Finding the strain along [100] under uniaxial stress that gives WO3 (P2_1/c) a desired volume per atom

The question addressed here is at which strain along [100] under uniaxial stress the volume per atom of WO3 (P2_1/c) reaches 13.584 Å³, within 0.003 Å³, and it is answered by PET-OMAD-S calculations in UPET. Calculations are available only at -2.4, -1.6, -0.8 and 0 %, so the answer can be given only in terms of these settings.

The search begins at 0 %, where the calculation yields 13.755 Å³. The present value is too high. Given that stretching a crystal usually gives it more volume, the appropriate step is towards -0.8 %, and the run at that setting returned 13.690 Å³. A linear estimate based on the last two runs puts the target near -2.10 %. Since the closest setting available is -2.4 %, the run is made there, with a result of 13.576 Å³. Since the target falls between the results at -2.4 % and -0.8 %, a setting between them, -1.6 %, is tried next, giving 13.584 Å³. This falls within the tolerance around the target of 13.584 Å³, so the search closes after four runs.